At which pressure does the density of MoP (WC type) come to 7.49 g/cm³, within 0.02 g/cm³? Calculations with PBEsol in GPAW 26.7.0 are used to answer this. No runs can be made at settings other than 0, 2.5, 5 and 10 GPa.

The initial run is at 2.5 GPa. It gives 7.52 g/cm³. The last result is too high. Given that pressure raises the density, the search moves to 0 GPa. This setting yields 7.44 g/cm³. The results for 0 GPa and 2.5 GPa enclose 7.49 g/cm³, yet both fall outside the tolerance, and these two settings are neighbours. The best available result is therefore 7.52 g/cm³, from 2.5 GPa. On a straight line between the two, the target is reached at about 1.6 GPa.